At which biaxial strain in the (001) plane does the minimum direct gap of Na3ScF6 (P2_1/c) reach 7.030 eV, within 0.010 eV? I answer this question with PBEsol calculations in VASP 6.6.1. I can only run the calculation at the following settings: -2, -1, 0, +1 and +2 %.

A run at 0 % comes first, and it yields 6.956 eV. Since the result lies below the target and one run says nothing about the direction, I add a run at +2 %, which gives 6.785 eV. A straight line through the last two runs reaches the target at about −0.9 %. The nearest setting available is −1 %, which gives 7.036 eV. With this I have reached 7.030 eV within the tolerance, after three runs in all.

The following table gives all of these runs in the order in which I made them.

```
strain (%)  minimum direct gap (eV)
0                             6.956
2                             6.785
−1                            7.036
```